Here we have 12 crystals of four elements, and we want the one whose band gap is 0.521 eV, give or take 0.100 eV. The band gap of each candidate gets calculated with r2SCAN+D3(BJ) in GPAW, one after the other. Before any of these calculations, the crystal structures had been relaxed with r2SCAN, which is another method. Already known for each candidate is its mean atomic mass, shown below.

| candidate | mean atomic mass (u) |
|---|---|
| CaHClO (P6_3mc) | 23.1 |
| Si2GePbO8 (C2) | 38.7 |
| LiAgGeS3 (P2_1) | 47.3 |
| Al3GaSbAs3 (Amm2) | 62.1 |
| InCu2BTe4 (I-4) | 95.4 |
| AlGaIn2Sb4 (Cm) | 101.7 |
| ZnCdHgTe3 (P3m1) | 126.9 |
| Al2Ga4As3P3 (Pm) | 54.2 |
| CsCdIBr2 (P4/mmm) | 106.4 |
| Sb2TeSeS (Cc) | 96.4 |
| Zn2Cd4Te5Se (Pmm2) | 108.1 |
| Mg2Si2GeO8 (C2/m) | 23.5 |

So for crystals of four elements, earlier results say the mean atomic mass and the band gap mostly move in opposite directions. A higher mean atomic mass tends to mean a smaller band gap, and we pick on that basis.

1. First up is Sb2TeSeS, at 1.242 eV.
2. That is too high, so a crystal with a higher mean atomic mass comes next: Zn2Cd4Te5Se, with a mean atomic mass of 108.1 u. It gives 1.136 eV.
3. The value is too high. A crystal with a higher mean atomic mass is taken next, ZnCdHgTe3 (126.9 u), and gives 0.566 eV.

So this is the crystal we were looking for.